Among 10 films with (110) faces that contain oxygen, one with a minimum direct gap of 1.42 eV, within 0.10 eV, is sought. Candidates are calculated one at a time with PBEsol in Quantum ESPRESSO. The table lists the mean nearest-neighbour distance for each candidate, taken from earlier calculations.

```
candidate      crystal structure    film  mean nearest-neighbour distance (Å)
ZrSiO4(110)             I4_1/amd   4.7 Å                               1.7285
HfSiO4(110)             I4_1/amd   9.3 Å                               1.7175
HfTiO4(110)             I4_1/amd   9.5 Å                               1.8574
Al2O3(110)                  C2/m   5.7 Å                               1.7901
Y2Si2O7(110)                C2/m  16.1 Å                               1.7401
TiO2(110)               P4_2/mnm   9.7 Å                               1.8827
ZrTiO4(110)                 C2/m  10.9 Å                               1.8986
LiInO2(110)             I4_1/amd   4.6 Å                               2.0141
Zn2GeO4(110)               I-42d   7.6 Å                               1.8075
In2Si2O7(110)               C2/m  15.6 Å                               1.7228
```

Earlier results for films with (110) faces that contain oxygen show that those with a larger mean nearest-neighbour distance mostly have a smaller minimum direct gap, and this guides the choice. The search starts with Y2Si2O7(110), which gives 4.29 eV. Since the value is too high, ZrTiO4(110) follows, with its larger mean nearest-neighbour distance of 1.8986 Å. The result is 3.21 eV. That lies above the target. Choosing a larger mean nearest-neighbour distance leads to LiInO2(110), at 2.0141 Å, which gives 1.41 eV. LiInO2(110) meets the target with 1.41 eV, after three runs.